Screening crystals of space group P-6m2 for a target Fermi velocity

To find which of 9 crystals of space group P-6m2 came to a Fermi velocity of 3.18 ×10⁵ m/s, within 0.10 ×10⁵ m/s, candidates were calculated singly in FLEUR MaX-R8.1 with PBE.

For all candidates, the mean atomic mass was known beforehand:

| candidate | mean atomic mass (u) |
|---|---|
| Cr2AsP | 52.5 |
| Fe2PI | 67.4 |
| VWC2 | 64.7 |
| TaPbSe2 | 136.5 |
| Ni2TeSe | 81.0 |
| TaZnN2 | 68.6 |
| Co3Pd | 70.8 |
| AgAu2Pd | 152.1 |
| ZrMoN2 | 53.8 |

The choice of candidates followed earlier results for crystals of space group P-6m2, in which a higher mean atomic mass mostly came with a higher Fermi velocity.

TaPbSe2 was calculated first. Its Fermi velocity was 5.01 ×10⁵ m/s. The value lay above the target, so Ni2TeSe, with a lower mean atomic mass (81.0 u), followed. It gave 4.13 ×10⁵ m/s. Since the value exceeded the target, the next candidate was VWC2, with a lower mean atomic mass of 64.7 u. Its result was 4.61 ×10⁵ m/s. Against expectation, VWC2 moved the result away from the target, showing that the mean atomic mass did not settle the matter. To bring the value down, Cr2AsP was calculated next, its mean atomic mass being 52.5 u and thus lower. The result was 3.23 ×10⁵ m/s. This was the crystal sought, and the search ended after four runs.